We search 10 crystals that contain niobium for a mean nearest-neighbour distance of 2.517 Å, within 0.030 Å, calculating one candidate at a time with vdW-DF in SIESTA.

We already know the mean atomic mass of every candidate, so we list it here:

| candidate | structure | mean atomic mass (u) |
|---|---|---|
| Nb3Te4 | P6_3/m | 112.7 |
| NbSi2 | Cmcm | 49.7 |
| NbVN2 | Imm2 | 43.0 |
| Ta3NbO10 | Cm | 56.8 |
| Nb3Se4 | P6_3/m | 84.9 |
| TiNbAl2Ru4 | P4/mmm | 74.9 |
| TaNb | P2_1/m | 136.9 |
| Hf2NbWO8 | Pm | 63.5 |
| Sr2NbRuO6 | I4/m | 46.5 |
| Nb3S4 | P6_3/m | 58.1 |

If we look at earlier results for crystals that contain niobium, a higher mean atomic mass mostly comes with a larger mean nearest-neighbour distance. We choose the next candidate with that in mind. We try TaNb first and find 2.869 Å. The result is above the target, so we go for a lower mean atomic mass. With Nb3Te4, at 112.7 u, we get 2.871 Å. For Nb3Te4, the value drifts away from the target, which tells us mean atomic mass is not the only thing that counts. We carry on with the search. Since we're above the target, we try TiNbAl2Ru4, with its lower mean atomic mass of 74.9 u. It gives 2.686 Å. Too high. We move to a lower mean atomic mass and take Nb3S4, whose mean atomic mass is 58.1 u. It gives 2.514 Å. That matches what we want, so this crystal is our answer.